At what strain along [0001] under uniaxial stress does the transverse strain of ZnSiN2 (P3m1) reach 0.206 %, within 0.020 %? Calculations with WC in Quantum ESPRESSO answer this. The available settings are -1, -0.5, +0.5 and +1 %. No others can be computed.

A first calculation at -0.5 % gives 0.105 %.
The result is too low, and a crystal that is stretched in one direction usually shrinks across it. So -1 % is the next setting. It yields 0.215 %.
Close enough to the target of 0.206 %. The search ends after two runs.
An interpolation between runs puts exactly 0.206 % at about -0.959 %.